Effective electron mass among crystals of space group Cm

Among 10 crystals of space group Cm, one with an effective electron mass of 0.23 mₑ, within 0.03 mₑ, was sought. Candidates were calculated one after another with PBEsol, using Quantum ESPRESSO.

The following table lists the minimum direct gap of every candidate, as obtained in earlier calculations.

| candidate | minimum direct gap (eV) |
|---|---|
| MgAu2SiSe3S | 0.4 |
| YGa5N6 | 1.8 |
| MgZnSi2O6 | 3.5 |
| SrHfTa2O8 | 3.5 |
| ScGaB2N4 | 2.1 |
| Ga3B3AsN5 | 0.6 |
| Y3Sc2GaN6 | 0.8 |
| Ga4As3F3 | 0.8 |
| AlGa2In3N6 | 0.7 |
| ScGa5N6 | 2.2 |

For crystals of space group Cm, earlier results indicated that the effective electron mass was mostly larger where the minimum direct gap was larger. This rule guided the search.

The first candidate was AlGa2In3N6, whose effective electron mass came out as 0.10 mₑ. The result was too low, so a crystal with a larger minimum direct gap was taken next: Y3Sc2GaN6, whose minimum direct gap is 0.8 eV. It gave 0.23 mₑ. The crystal therefore met the requirement, and the search stopped here.